**Adjusting biaxial strain in its plane to reach a chosen minimum direct gap in SiGe5P6 (single layer)**

The aim of this search is to find the biaxial strain in its plane at which the minimum direct gap of SiGe5P6 (single layer) reaches 1.2 eV, within 0.1 eV. Each setting is checked by a calculation with PBEsol in VASP 6.6.1. The available settings are 0, +1.2, +2.4 and +4.8 %, and runs at any other setting are not possible.

The first run, at +2.4 %, gives 1.6 eV.
As the result is too high and the direction of change is not yet known, the workflow tries +1.2 % next and obtains 1.7 eV.
The previous step went in the wrong direction, so the workflow turns to +4.8 %, on the opposite side, where it obtains 1.2 eV.
The result is within the tolerance, so the workflow accepts it and stops the search.